For GaCuO2 (R-3m), the lattice parameter a is to be brought to 2.930 Å, within 0.007 Å, by choice of pressure. Each run is a calculation with PET-OMAD-S in UPET 0.3.1. Admissible settings: 0, 5, 10, 15 and 20 GPa. No intermediate values can be computed.

The first run, at 15 GPa, gives 2.867 Å.
The last result is too low, and pressure usually shortens the lattice parameters. Accordingly, 5 GPa is tried next. It yields 2.932 Å.
The result lies within the tolerance, and the search stops here, after two runs.